For YSc5N6 (P2/m), the lattice parameter b depends on the share of Sc replaced by Al. Runs with PBEsol in VASP 6.6.1 are used to find where it equals 3.150 Å, within 0.010 Å. Only the settings 0, 40, 60, 80 and 100 % can be computed.

We begin at 0 %. The result is 3.212 Å.

The opening run sat at one end of the range of settings. Its value is too high. This leaves only the settings on one side. The search continues with 40 %, which yields 3.148 Å.

The result falls within the tolerance around the target. The search is complete after two runs.